**Finding the strain along [001] under uniaxial stress that gives TiVO4 (Cmmm) the wanted uniaxial stress**

This memo records a search for the strain along [001] under uniaxial stress at which TiVO4 (Cmmm) reaches a uniaxial stress of 2.80 GPa, give or take 0.40 GPa. All runs use PBEsol in VASP 6.6.1. Only the following settings can be run: -1, -0.5, +0.5 and +1 %.

The first run, at +0.5 %, gives 1.90 GPa. The value so far is too low. Since more stretching needs more tensile stress, I moved to +1 %, which gave 3.73 GPa. I found no setting that works. +0.5 % and +1 % are adjacent settings whose results bracket 2.80 GPa, yet both miss it by more than the tolerance. The nearer one is +0.5 %, at 1.90 GPa. Linear interpolation puts the target at roughly +0.75 %.